We used UPET with PET-OMat-S to work out which biaxial strain in the (10-10) plane gave AlSb (wurtzite) a density of 3.97 g/cm³, allowing 0.01 g/cm³ either way. Only the settings -2, -1, 0, +1 and +2 % are admissible for the calculations.

At 0 %, the starting point, the calculation gave 4.08 g/cm³. Since stretching a crystal usually lowers its density, and our value was too high, we went to +2 % next. It came out at 3.97 g/cm³. This result was close enough to the target of 3.97 g/cm³, and the search ended after two runs.